We search for the pressure that brings the density of ZrCo2Si2 (I4/mmm) to 6.99 g/cm³. The tolerance is 0.03 g/cm³. All runs use LDA in GPAW 26.7.0. The settings available for runs are 0, 5, 10, 15 and 20 GPa, and no others.

The search begins with a run at 0 GPa, which gives 6.83 g/cm³.

The value so far is too low. We know that pressure raises the density. This points to 5 GPa as the next setting. It gives 6.99 g/cm³.

The target of 6.99 g/cm³ is reached at 5 GPa, where the value is 6.99 g/cm³.